### Which of the crystals that contain indium has the required formation energy

Target: a formation energy of −2.94 eV/atom, within 0.10 eV/atom. Candidates: 15 crystals that contain indium. Method: MACE-MPA-0 in MACE 0.3.16, one crystal per run.

From earlier calculations, the mean nearest-neighbour distance of each candidate is already known:

\begin{tabular}{lrr}
\hline
candidate & structure & mean nearest-neighbour distance (Å) \\
\hline
Sc2Ga3InN6 & Cm & 2.0306 \\
Mg14InSb & P-6m2 & 3.1606 \\
InAuO & P4\_222 & 2.1437 \\
Sc3InSe2O4 & Amm2 & 2.2823 \\
InP & zinc blende & 2.5891 \\
GaInSe2 & I222 & 2.7092 \\
GaIn2FeTe6 & P-6m2 & 2.7384 \\
Y2AlInO6 & R3 & 2.0415 \\
ZrHfInTlO6 & Cm & 2.0565 \\
Li4GaIn2As & R-3m & 2.7652 \\
Ba2LaInCu2O7 & Pmm2 & 2.1692 \\
Al3InCu2 & Fmm2 & 2.5953 \\
AlInSbN & R3m & 2.1702 \\
AlInCd2O5 & P6\_3/mmc & 2.0673 \\
ZrInN2 & P4/nmm & 2.3218 \\
\hline
\end{tabular}

For crystals that contain indium, previous results indicate that the formation energy mostly rises with the mean nearest-neighbour distance: a larger mean nearest-neighbour distance tends to mean a higher formation energy. The choice of candidate follows this trend. First up is InP, with a calculated formation energy of −0.23 eV/atom. To bring the value down toward the target, we try a smaller mean nearest-neighbour distance. Y2AlInO6, at 2.0415 Å, gives −2.98 eV/atom. That meets the requirement, and this crystal is the one the search was after. The search took two runs.